This entry searches 10 crystals of three elements for one with a refractive index at 589 nm of 1.73, allowing 0.10. I calculate candidates in turn with r2SCAN, using VASP. All structures had first been relaxed using PBEsol. The following table shows the band gap of the candidates, as obtained in earlier calculations.

\begin{tabular}{lrr}
\hline
candidate & structure & band gap (eV) \\
\hline
LaLuO3 & Pnma & 4.76 \\
LuYO3 & Pnma & 5.01 \\
KHS & Pmc2\_1 & 3.47 \\
TiAlAg6 & Pmm2 & 0.00 \\
CuInS2 & I-42d & 0.40 \\
Ge4Te3Se & Pm & 0.26 \\
TiAlCu6 & Pmm2 & 0.00 \\
TiAlNi6 & Pmm2 & 0.00 \\
TiAlRu6 & Pmm2 & 0.00 \\
NaHS & Pmc2\_1 & 3.63 \\
\hline
\end{tabular}

For crystals of three elements, earlier results suggest that a larger band gap mostly goes with a lower refractive index at 589 nm, and the choice of candidates follows this.

The calculation for CuInS2, the first candidate, gives 3.18.

Since the value is too high, a larger band gap is needed. NaHS has 3.63 eV and gives 1.70.

With this, the crystal that meets the target of 1.73 is found, and the search ends.